# Screening of films that contain tellurium for a specified electron affinity

Among 10 films that contain tellurium, a crystal with an electron affinity of 4.622 eV, within 0.030 eV, was sought by calculating the electron affinity of one candidate after another with PBEsol in VASP.

Values of the band gap from earlier calculations are available for all candidates and are given in the table.

```
candidate         crystal structure                     film  band gap (eV)
ZnInAgTe3(010)                   Cm                    4.5 Å          1.397
ZnCd2Te3(100)                 I-4m2                    9.0 Å          1.497
PbTe(100)                 NiAs type                    4.5 Å          0.993
RbHfAgTe3(001)               P2_1/m                   10.0 Å          0.752
ZnHg3Te2Se2(010)                 Cm                   10.9 Å          0.551
CdTe(10-10)                wurtzite                   15.9 Å          1.118
Cd2TeSe(11-20)                 P3m1                    4.4 Å          2.198
GeTe(001)                 rock salt                    6.4 Å          0.406
HfPtSn2Te8(110)                   –  11 Å, Hf at the surface          0.302
ZnNiAs2Te2(100)              Pmn2_1                    4.3 Å          0.585
```

In earlier results for films that contain tellurium, the electron affinity mostly falls as the band gap rises, and this relation guided which candidate came next. The search begins with Cd2TeSe(11-20), which gives 3.521 eV. The result lies below the target, and the search moves to a smaller band gap. For ZnHg3Te2Se2(010) (0.551 eV) the calculation yields 4.530 eV. A straight line through the last two results puts the target at a band gap of about 0.401 eV. Of the remaining candidates, GeTe(001) comes closest with 0.406 eV, and it gives 4.297 eV. With GeTe(001), the result moved away from the target despite the rule of thumb, a sign that the band gap does not account for everything. As the value is below the target, HfPtSn2Te8(110) is chosen next for its smaller band gap of 0.302 eV, and it gives 4.603 eV. Its result meets the target of 4.622 eV within the tolerance, which identifies it as the crystal sought.